Adjustment of the biaxial strain in the (111) plane to reach a chosen density for C (diamond)

At what biaxial strain in the (111) plane does the density of C (diamond) reach 3.67 g/cm³, to within 0.02 g/cm³? This is answered with a series of MEAM calculations in LAMMPS. Calculations can be carried out only at -2.4, -1.2, 0, +1.2 and +2.4 %, so any answer is restricted to these settings.

A first calculation at 0 % returns 3.55 g/cm³.

At this point the result is too low. It is known that stretching a crystal usually lowers its density, so the search moves to -1.2 %, obtaining 3.62 g/cm³.

A straight line through the last two runs reaches the target at about -2.1 %. The nearest available setting is -2.4 %, which gives 3.70 g/cm³.

Between -2.4 % and -1.2 %, which are neighbours among the available settings, the result passes through 3.67 g/cm³ without either run landing within the tolerance. The closest result is 3.70 g/cm³, from -2.4 %. Interpolating linearly gives an estimate of about -1.9 %.